### Adjusting the biaxial strain in the (0001) plane to set the density of Ni6As2P (P-6)

We determine, through calculations with PBEsol in VASP, the biaxial strain in the (0001) plane at which the density of Ni6As2P (P-6) equals 8.36 g/cm³ within 0.01 g/cm³. Because the runs could be performed only at 0, +0.75, +1.5 and +2.25 %, the search for the wanted value is restricted to these settings.

A first calculation at 0 % gives 8.40 g/cm³. The value so far was too high. Because stretching a crystal usually lowers its density, the next run used +1.5 %, which gave 8.32 g/cm³. Drawing a straight line through the last two results places the target near +0.75 %. The run at +0.75 %, the nearest possible setting, gives 8.36 g/cm³. This lies within the tolerance, so the search ends here.